A volume per atom of 19.84 Å³, within 1.00 Å³, is sought among 13 crystals with the zinc-blende structure. The volume per atom of each candidate is obtained separately from a PBE+D3(BJ) calculation in VASP.

What is known beforehand is the mean atomic mass of each candidate, as given below.

```
candidate	mean atomic mass (u)
GaAs	72
AuW	190
CdTe	120
SnSe	99
SiC	20
AgI	117
CuCl	49
ZnS	49
MnS	43
HgTe	164
AlN	20
CuI	95
HgS	116
```

Earlier results for crystals with the zinc-blende structure show that those with a higher mean atomic mass mostly have a larger volume per atom, and this guides the choice of candidates. First to be calculated is HgTe, which comes out at 35.17 Å³. To bring the result down, a crystal with a lower mean atomic mass is needed, and GaAs, with a mean atomic mass of 72 u, gives 22.91 Å³. The value is too high, which points to a lower mean atomic mass. The next choice, CuCl at 49 u, yields 19.04 Å³. This result lies within the tolerance, and the crystal is the one sought.